A worked example: strain along [0001] under uniaxial stress and the band gap of TeO3 (R-3c)

For TeO3 (R-3c), we look for the strain along [0001] under uniaxial stress that gives a band gap of 2.44 eV (within 0.02 eV). Calculations with mTASK in VASP will tell us. A note on structures. These were relaxed with r2SCAN before the calculations here. Keep in mind that we cannot pick any setting we like. Runs exist for -1.5, 0, +1.5 and +3 % and nothing else.

We start at 0 %. The result is 2.55 eV. Too high. We need a second point to see which way the value moves. At +1.5 % it is 2.43 eV. The result lies within the tolerance. The search is over after two runs.